Among 10 crystals of four elements, we seek one with an elastic constant C12 of 48.24 GPa (within 1.00 GPa). Candidates are calculated singly, with r2SCAN+D3(BJ) in GPAW 26.7.0, until one meets this.

The following table shows the mean nearest-neighbour distance of the candidates, as found in earlier calculations.

| candidate | structure | mean nearest-neighbour distance (Å) |
|---|---|---|
| Mg3HgSe2S2 | P3m1 | 2.5048 |
| Ca2H2BrCl | P4mm | 2.5103 |
| AlGaInP3 | P3m1 | 2.3870 |
| Zn3HgSe2S2 | P3m1 | 2.3990 |
| ZnCd2Te2S | P3m1 | 2.6157 |
| AlGaInAs3 | P3m1 | 2.4869 |
| ZnHg2Te2S | P3m1 | 2.6299 |
| Na2Ag2TeSe | P4mm | 2.8872 |
| AlGaInSb3 | P3m1 | 2.6878 |
| Al3BAs2P2 | P3m1 | 2.2488 |

For crystals of four elements, previous results indicate that the elastic constant C12 is mostly lower where the mean nearest-neighbour distance is larger. The search makes use of this when choosing the next crystal.

Starting with Al3BAs2P2, we obtain an elastic constant C12 of 56.22 GPa. As the result lies above the target, the next choice is AlGaInP3, with a larger mean nearest-neighbour distance of 2.3870 Å. It gives 52.54 GPa. Assuming a straight line through the last two results gives an estimated mean nearest-neighbour distance of 2.5485 Å. Of the candidates still open, Ca2H2BrCl, with 2.5103 Å, is closest. It gives 22.66 GPa. From the last two results, a straight line suggests a mean nearest-neighbour distance of about 2.4047 Å. The remaining candidate closest to this is Zn3HgSe2S2 (2.3990 Å), giving 52.14 GPa. The last two results, taken on a straight line, point to a mean nearest-neighbour distance of about 2.4137 Å. We therefore take AlGaInAs3, whose mean nearest-neighbour distance of 2.4869 Å is nearest, and obtain 48.29 GPa. This is the crystal that was sought, so the search stops after five runs.